Strain along [100] under uniaxial stress and the band gap of LiScAs2O7 (C2)

This section asks one question. What strain along [100] under uniaxial stress gives LiScAs2O7 (C2) a band gap of 3.644 eV, within 0.009 eV? Runs with PBE in SIESTA settle it. A separate relaxation with PBEsol gave the crystal structures used here. The calculations can be done at -2.4, -1.2, 0, +1.2 and +2.4 % only.

We start at 0 %. The result is 3.590 eV.

The value is too low. A single run gives no direction, so we try -1.2 %. The result is 3.638 eV. The value falls within the tolerance. The search took two runs in all.